This study seeks the biaxial strain in the (100) plane that brings the mean nearest-neighbour distance of ZrSnPb2O6 (P4mm) to 2.146 Å, within 0.001 Å, by means of PET-OMat-S calculations with UPET 0.3.1. Calculations could be carried out only at -2.25, -1.5, -0.75 and 0 %.

The search starts at 0 % and returns 2.163 Å. The value obtained so far is too high. Since stretching a crystal usually moves its atoms apart, the next run used -1.5 %, which gave 2.153 Å.

A linear estimate based on the last two runs places the target near -2.55 %. The closest available setting is -2.25 %, which yields 2.147 Å. This value lies within the tolerance, and the search therefore ends after three runs.